## Target minimum direct gap of LaAl2BiO6 (R32) and the biaxial strain in the (0001) plane that yields it

For LaAl2BiO6 (R32), we vary the biaxial strain in the (0001) plane until the minimum direct gap matches 3.835 eV within 0.020 eV. All runs use HSE06@PBE in GPAW 26.7.0. The geometries stem from an earlier relaxation at the r2SCAN level. The available settings are limited to -1, 0, +1 and +2 %.

The search begins at 0 %, which gives 4.057 eV. This is too high, and a single run does not show which way to go, so we add a run at +2 %. It gives 3.829 eV. The result meets the target of 3.835 eV within the tolerance, so the search stops after two runs. Interpolation between the runs gives about +1.95 % as the setting for exactly 3.835 eV.